Among 12 crystals that contain platinum, the goal is a Debye temperature of 224.4 K, within 6.0 K. Candidates are calculated individually with MACE-MPA-0 using MACE. For each candidate we already have the volume per atom from earlier calculations:

| candidate | volume per atom (Å³) |
|---|---|
| MnFeNiPt (Cmmm) | 13.1 |
| Cu4Pt (Immm) | 12.8 |
| K2PtH6 (Fm-3m) | 15.0 |
| Co2Pt5IrSi8 (Cm) | 14.3 |
| Co2NiPtB4 (Pm) | 8.7 |
| Fe2NiPt (I4/mmm) | 12.8 |
| Co21Pt2B6 (Fm-3m) | 10.1 |
| LiPt (CsCl type) | 12.9 |
| Co3Ni3Pt2 (C2/m) | 12.4 |
| PtIr3 (Cu3Au type) | 14.6 |
| MnPd2Pt2Ru3 (Pmmm) | 14.5 |
| Ni3PtGe4 (Pm) | 14.6 |

In crystals that contain platinum, the volume per atom and Debye temperature have tended to move in opposite directions in earlier results: a larger volume per atom mostly means a lower Debye temperature. That guides the search.

The first candidate is Co3Ni3Pt2, with a Debye temperature of 425.2 K.

Since the result is too high, I moved to a crystal with a larger volume per atom, namely K2PtH6 (15.0 Å³), which gives 222.2 K.

That is within tolerance, so this crystal is the answer to the search.